### The Fermi velocity as a selection criterion for crystals with the half-Heusler structure

Out of 14 crystals with the half-Heusler structure we seek one whose Fermi velocity is 6.87 ×10⁵ m/s to within 0.30 ×10⁵ m/s, computing the Fermi velocity for one candidate at a time with LDA in VASP 6.6.1.

The mean nearest-neighbour distance of each candidate is known from earlier calculations and is listed in the table below.

\begin{tabular}{lr}
\hline
candidate & mean nearest-neighbour distance (Å) \\
\hline
AlAgGe & 2.629 \\
IrMoSi & 2.506 \\
NiGeAs & 2.467 \\
ZnInGe & 2.750 \\
PdSiC & 2.320 \\
VNiSi & 2.329 \\
CuSiC & 2.235 \\
FeSiAs & 2.364 \\
MgPtSb & 2.700 \\
NiSiAs & 2.422 \\
NiPdSi & 2.376 \\
NiMoSi & 2.383 \\
MgAgSb & 2.776 \\
ErNiSb & 2.683 \\
\hline
\end{tabular}

For crystals with the half-Heusler structure, earlier results suggest that the mean nearest-neighbour distance and the Fermi velocity mostly rise together. Candidates with a larger mean nearest-neighbour distance are therefore expected to have a higher Fermi velocity. Starting with ZnInGe, the calculated Fermi velocity is 9.46 ×10⁵ m/s. The value is too high. We move to a smaller mean nearest-neighbour distance and take IrMoSi (2.506 Å), which gives 3.94 ×10⁵ m/s. Joining the last two results by a straight line gives a mean nearest-neighbour distance of roughly 2.636 Å for the target. The nearest candidate left is AlAgGe (2.629 Å), and it gives 8.47 ×10⁵ m/s. The search is concluded at this step. Given the rule that guided it and the values obtained, the mean nearest-neighbour distance sought lies between 2.506 Å and 2.629 Å. Among the candidates that have not been tried, there is none in this range. For comparison, the closest result was that of AlAgGe, at 8.47 ×10⁵ m/s, after three runs in total.